Which of 10 crystals of space group C2 has a minimum direct gap of 0.94 eV, within 0.20 eV? The minimum direct gap is calculated with LDA in CP2K 2026.2, one candidate at a time.

Earlier calculations already provide the formation energy for each candidate. These values are:

| candidate | formation energy (eV/atom) |
|---|---|
| B3AsO6 | -2.3062 |
| Sn2CO6 | -1.4277 |
| Si5Ge7 | 0.1629 |
| Ge2CO6 | -1.6595 |
| Ga4N3F3 | -1.3686 |
| Si2CO6 | -2.3936 |
| Sc4N3F3 | -2.8314 |
| B3SbO6 | -2.3468 |
| Sc3InB2N6 | -1.0852 |
| Al4N3F3 | -2.2655 |

For crystals of space group C2, earlier results indicate that the minimum direct gap is mostly smaller where the formation energy is higher. The choice of candidates follows this trend. We start with Sc4N3F3: 2.03 eV. That is too high, so a crystal with a higher formation energy comes next: B3SbO6, with a formation energy of -2.3468 eV/atom. It gives 4.24 eV. Contrary to the rule of thumb, B3SbO6 lies further from the target than the previous candidate. The formation energy evidently does not decide the outcome alone, and the search goes on. Since the value is above the target, the next candidate has a higher formation energy: Sc3InB2N6 at -1.0852 eV/atom, giving 0.95 eV. With this result the crystal in question is found, after three runs.